Finding the biaxial strain in the (10-10) plane at which ZnCdSn2O6 (R3) reaches a target band gap

At what biaxial strain in the (10-10) plane is the band gap of ZnCdSn2O6 (R3) 0.96 eV, to within 0.01 eV? We find out with LDA calculations in CP2K. These calculations use structures relaxed earlier with PBEsol. Runs are possible only at 0, +1, +2 and +3 %.

A run at 0 % opens the search with 1.07 eV. The opening run takes an extreme setting. Its value comes out too high, so only the settings on one side stay in play. Next is +1 %, which gives 1.03 eV.

By a straight line through the two latest runs, the target falls at about +2.8 %. The closest setting, +3 %, yields 0.96 eV. The result is close enough to the target of 0.96 eV. The search stops here.